Let us find, among 10 crystals that contain magnesium, one whose maximum zone-centre phonon frequency without LO shift is 341.97 cm⁻¹ within 10.00 cm⁻¹. We calculate the candidates one by one with LDA in SIESTA 5.4.2.

We start from the volume per atom of the candidates, which earlier calculations provide:

```
candidate	structure	volume per atom (Å³)
MgPbS2	P4/mmm	22.091
Mg4Te2SeS	P-42m	28.096
Mg3H3N	Pm-3m	10.444
LiMg	CsCl type	18.990
Na2MgZnAs2	P-4m2	20.229
MgZnO2	R3m	11.538
MgHg2AsP	P3m1	20.653
MgCdS2	P3m1	23.022
MgAl2S4	spinel	18.500
Mg2Cu	antifluorite	19.251
```

Earlier results for crystals that contain magnesium show that those with a larger volume per atom mostly have a lower maximum zone-centre phonon frequency without LO shift. We use this to guide the choice. Our first calculation is for MgZnO2, and it gives a maximum zone-centre phonon frequency without LO shift of 567.74 cm⁻¹. Too high a result points to a larger volume per atom, and MgAl2S4, at 18.500 Å³, is calculated next, yielding 435.11 cm⁻¹. A straight line through the last two results puts the target at a volume per atom of about 23.389 Å³. Of the remaining candidates, MgCdS2 comes nearest (23.022 Å³), and it gives 342.34 cm⁻¹. This crystal meets the target, and we have found it after three runs.